A crystal with a specified volume per atom from among crystals of space group R3m that contain tin

The aim was to identify, among 15 crystals of space group R3m that contain tin, a crystal whose volume per atom is 21.285 Å³ to within 0.400 Å³, with each candidate calculated in turn by LDA in SIESTA. The mean atomic mass of each candidate, which was already known, is listed in the following table.

| candidate | mean atomic mass (u) |
|---|---|
| Si4Ge5Sn | 59.42 |
| GeSnTeS | 87.75 |
| CaSnO3 | 41.36 |
| Si3Sn | 50.74 |
| GeSnTeSe | 99.48 |
| SnS | 75.38 |
| CdSnTeSe | 109.42 |
| SnSb2Te2Se2 | 110.77 |
| GeSn5C4 | 71.42 |
| ZnSnSb2 | 106.90 |
| Si7Sn | 39.41 |
| TaSnPbC | 129.72 |
| NiSnSb2 | 105.23 |
| ZnAu2Sn2Pb | 150.66 |
| Ge3Sn | 84.15 |

The choice among the candidates is guided by earlier results for crystals of space group R3m that contain tin, in which a higher mean atomic mass mostly came with a larger volume per atom.

1. The first candidate is Ge3Sn, with a calculated volume per atom of 25.631 Å³.
2. The value lies above the target, and the next candidate, Si3Sn, has a lower mean atomic mass of 50.74 u. It yields 23.189 Å³.
3. Being too high, this led us to a candidate with a lower mean atomic mass, namely Si7Sn (39.41 u), for which the calculation gives 21.509 Å³.

The search therefore ends with this crystal, which is the one that was sought.